We search 12 crystals that contain molybdenum for a density of 8.713 g/cm³, within 0.300 g/cm³, with one PBEsol calculation in GPAW 26.7.0 per candidate. The known mean atomic mass of the candidates is as follows:

| candidate | structure | mean atomic mass (u) |
|---|---|---|
| WMo5 | P2/m | 110.60 |
| TiMoC2 | Pmm2 | 41.96 |
| WMo3 | Cmmm | 117.92 |
| TiRu2Mo | P4/mmm | 86.49 |
| InFeMo | I4mm | 88.87 |
| NbW2Mo2 | Fmmm | 130.50 |
| TaNbMo2 | C2/m | 116.44 |
| CoNiIrMo | Pmmm | 101.45 |
| NbMoAs2 | Pmm2 | 84.67 |
| FeMo2B2 | P4/mbm | 53.87 |
| AgPtMo6 | Pm-3 | 109.83 |
| CaHfMoO6 | F-43m | 45.61 |

Previous results for crystals that contain molybdenum link a higher mean atomic mass mostly to a higher density, and the choice is based on this. For the first candidate, InFeMo, the density is 9.679 g/cm³. Since the result is too high, we turn to a lower mean atomic mass and take NbMoAs2 (84.67 u). It gives 8.547 g/cm³. This result is within tolerance of the target, so this is the crystal sought.